At which strain along [1-100] under uniaxial stress does the volume per atom of VSnS4 (P-3m1) come to 19.69 Å³, within 0.02 Å³? This is answered with PBE+D3(BJ) in VASP. The calculations cover only the settings -2, -1, 0, +1 and +2 %.

The search starts at −2 %. This gives 19.44 Å³.

The next run uses 0 % and gives 19.61 Å³. This choice follows from the last result, which was too low, and from the fact that stretching a crystal usually gives it more volume.

By a linear estimate from the last two runs, the target lies at about +0.9 %. The next run is at +1 %, the closest setting. It gives 19.69 Å³.

This meets the target of 19.69 Å³ within the tolerance. The search is complete.